We want the strain along [1-100] under uniaxial stress at which Sr2H3I (P-3m1) has a density of 4.224 g/cm³, to within 0.004 g/cm³. To find it we run PET-OMat-S in UPET at several settings. Calculations can be done at -2, -1, 0, +1 and +2 %, and at no other setting.

We start at 0 % and get 4.207 g/cm³. Our last value was too low, and since stretching a crystal usually lowers its density, we know where to look next. The run at -2 % gives 4.248 g/cm³. A straight line through the last two runs reaches the target at about -0.8 %. The nearest setting we can use is -1 %, and it gives 4.224 g/cm³. This is within the tolerance, and the search is complete after three runs.